Our task is to find the biaxial strain in the (0001) plane that brings the volume per atom of SiSn3O8 (R-3) to 10.319 Å³, within 0.020 Å³. Each trial is a calculation with MACE-MPA-0, run in MACE 0.3.16. Only a fixed set of settings can be run: -1, -0.5, 0, +0.5 and +1 %.

A first calculation at -0.5 % gives 10.287 Å³. Here the result is too low. Since stretching a crystal usually gives it more volume, we can tell where to look rather than guess. The next run uses +0.5 %, and it yields 10.439 Å³. The runs at -0.5 % and +0.5 % bracket the target. A run at 0 %, which lies between them, gives 10.363 Å³. The search ends without a match. The results for -0.5 % and 0 % bracket 10.319 Å³, yet neither falls within the tolerance. We keep -0.5 % as the closest, at 10.287 Å³. A linear estimate places the target near -0.29 %.

The following table sums up the runs. They are listed in the same order as they were performed.

| strain (%) | volume per atom (Å³) |
|---|---|
| -0.5 | 10.287 |
| 0.5 | 10.439 |
| 0 | 10.363 |